For ScAl2InO6 (R3), the band gap should be 2.680 eV, within 0.040 eV. Which share of Al replaced by Ga gives this? LDA calculations in GPAW 26.7.0 are used to find out. The structures come from an earlier relaxation with PBE. The available settings are 0, 25, 50, 75 and 100 %, and no others.

We begin at 50 % and get 3.069 eV. This is above the target. With only one run, the direction is unclear. So we also run at 100 %. The result is 2.499 eV.

A linear estimate from the last two runs gives about 84 %. The closest setting we can use is 75 %. The result is 2.708 eV. This is within the tolerance of the target value. We stop here after three runs.

For reference, the table below shows each run in turn.

<table>
<tr><th>share replaced (%)</th><th>band gap (eV)</th></tr>
<tr><td>50</td><td>3.069</td></tr>
<tr><td>100</td><td>2.499</td></tr>
<tr><td>75</td><td>2.708</td></tr>
</table>